VASP 6.6.1 calculations with PBEsol guide the search. The target is a net spin moment per atom of 1.288 μB for Fe2As (P4/nmm), within 0.010 μB. We vary the thickness of a film with (100) faces. The runs exist for 3.6, 5.4, 7.1 and 8.9 Å, and for no other settings.

At 7.1 Å the calculation gives 1.461 μB. This is above the target. We do not yet know the direction, so a second run at 5.4 Å follows. It yields 1.527 μB.

The step makes things worse. We reverse and try 8.9 Å. This gives 1.295 μB. This is close enough. We end the search here.